# Finding the thickness of a hydrogen-capped film with (110) faces that gives C (diamond) the wanted minimum direct gap

This part concerns C (diamond). Using PBEsol calculations in VASP, I search for the thickness of a hydrogen-capped film with (110) faces at which its minimum direct gap is 2.8 eV, give or take 0.1 eV. Runs are possible only at 3.8, 5, 6.3 and 7.5 Å, so the answer has to come from these settings.

At 7.5 Å I get 2.2 eV. First run: extreme setting, value too low. Remaining settings lie on one side. Run at 6.3 Å gives 2.3 eV. The direction was right, but the step was too short. The next run, further on at 5 Å, gives 2.4 eV. The result is still short of the target, so I went further, to 3.8 Å. The result there is 2.8 eV. That is close enough to the target of 2.8 eV, and the search ends here.